Which of 9 crystals of space group P-6m2 has a mean nearest-neighbour distance of 3.1288 Å, within 0.0300 Å? The mean nearest-neighbour distance is calculated for one candidate at a time with PBEsol in VASP. The following table gives the mean atomic mass, which is known for all candidates.

| candidate | mean atomic mass (u) |
|---|---|
| In2Ni3Au | 100.45 |
| K2Hg2BiSb | 135.02 |
| TaW2CN2 | 98.11 |
| Ru2Mo3N5 | 56.00 |
| InAgAu2Sn | 147.07 |
| TiCo6Si2Ge4 | 57.55 |
| Li2VAgO4 | 29.59 |
| BaScGeH | 63.98 |
| BaCaO2 | 52.35 |

Earlier results for crystals of space group P-6m2 show a tendency for the mean nearest-neighbour distance to be larger when the mean atomic mass is higher. This is used to guide the selection. The first candidate is TiCo6Si2Ge4, with a mean nearest-neighbour distance of 2.3847 Å. Because this is too low, the search moves to K2Hg2BiSb, a crystal with a higher mean atomic mass of 135.02 u. Its result is 3.1308 Å. This crystal matches the target of 3.1288 Å within the tolerance and is the one that was looked for.